Finding the biaxial strain in the (001) plane that gives AlGa2As3 (Imm2) the wanted band gap

My target is a band gap of 0.67 eV for AlGa2As3 (Imm2), with a tolerance of 0.03 eV. I vary the biaxial strain in the (001) plane and calculate each setting with PBEsol in VASP 6.6.1. I can only run calculations at the following settings: -2, -1, 0, +1 and +2 %.

My first calculation was at 0 %. The result is 0.89 eV.
That is too high, but from one run I cannot yet say which way the setting should change. A second run at -1 % gives 0.93 eV.
The last step went the wrong way, so I went to +2 % on the other side. It gives 0.61 eV.
From a straight line through the two most recent points, the target should be near +1.4 %. Running at +1 %, the closest available setting, gives 0.75 eV.
The search stops here without success. Between the neighbouring settings +1 % and +2 %, the result passes the target of 0.67 eV, but neither of them comes within the tolerance. Of the two, +2 % is closer, giving 0.61 eV. Linear interpolation between their results puts the target at about +1.6 %.